The question is which of 11 films that contain arsenic has an ionisation energy of 4.72 eV. A tolerance of 0.03 eV is allowed. Each candidate is calculated one at a time with PBEsol in VASP. Each candidate's band gap was calculated before. The values are listed here.

<table>
<tr><th>candidate</th><th>crystal structure</th><th>film</th><th>band gap (eV)</th></tr>
<tr><td>Al4GaAs2P3(11-20)</td><td>R3m</td><td>3.9 Å</td><td>1.9</td></tr>
<tr><td>LaAsTe(010)</td><td>Pnma</td><td>4.1 Å</td><td>0.4</td></tr>
<tr><td>In3SbAs2(11-20)</td><td>P3m1</td><td>6.6 Å</td><td>0.3</td></tr>
<tr><td>Al2AsP(010)</td><td>Pmc2_1</td><td>20.4 Å</td><td>1.3</td></tr>
<tr><td>AlGaIn3As5(010)</td><td>Cm</td><td>4.2 Å</td><td>1.6</td></tr>
<tr><td>Ga2AsN(11-20)</td><td>P3m1</td><td>9.0 Å</td><td>0.2</td></tr>
<tr><td>Ga2In2SbAs3(11-20)</td><td>R3m</td><td>8.5 Å</td><td>0.9</td></tr>
<tr><td>GaInAsP(010)</td><td>Cm</td><td>6.1 Å</td><td>0.4</td></tr>
<tr><td>Ga2InAs3(11-20)</td><td>P3m1</td><td>6.2 Å</td><td>0.3</td></tr>
<tr><td>Hg2AsI(11-20)</td><td>R3m</td><td>6.7 Å</td><td>1.6</td></tr>
<tr><td>InAs(11-20)</td><td>wurtzite</td><td>12.9 Å</td><td>0.7</td></tr>
</table>

We limit the rule to films that contain arsenic. For these, earlier results show that a larger band gap mostly means a higher ionisation energy. The next candidate is chosen accordingly.

First candidate: Ga2In2SbAs3(11-20), with an ionisation energy of 4.86 eV.

The result lies above the target. So we move to a smaller band gap. LaAsTe(010), with 0.4 eV, gives 4.90 eV.

LaAsTe(010) breaks the rule of thumb. Its result moved away from the target. The band gap does not settle the matter alone. We keep searching. Since the result is too high, the next candidate has a smaller band gap. Ga2AsN(11-20), with 0.2 eV, gives 4.70 eV.

This matches the target of 4.72 eV. The crystal sought is found after three runs.